Finding the biaxial strain in the (001) plane that gives Zr2NiPtSi4 (Cmc2_1) a chosen volume per atom

Let me now determine at which biaxial strain in the (001) plane the volume per atom of Zr2NiPtSi4 (Cmc2_1) equals 16.17 Å³ to within 0.02 Å³. I calculate it with r2SCAN, running VASP 6.6.1. For this question I work with the settings 0, +0.75, +1.5 and +2.25 % only, because those are the ones at which a run can be done.

My first calculation is at +1.5 %. It gives 16.04 Å³. Since the value is too low and stretching a crystal usually gives it more volume, I shift to +2.25 %. The result there is 16.17 Å³. This is near enough to 16.17 Å³, and the search is finished.